This workflow looks for the pressure that brings the density of CdS (wurtzite) to 4.8 g/cm³, allowing a deviation of 0.1 g/cm³, and answers the question with PBE calculations in the unnamed code. The available settings are -1, 0, 3, 30 and 50 GPa, and runs at any other setting are not possible.

Starting at 0 GPa, the workflow obtains 4.6 g/cm³.

It is known that pressure raises the density. With the value so far too low, the workflow continues on the side this indicates and calculates 3 GPa, which yields 4.8 g/cm³. This meets the target within the allowed tolerance, and the search ends with two runs in total.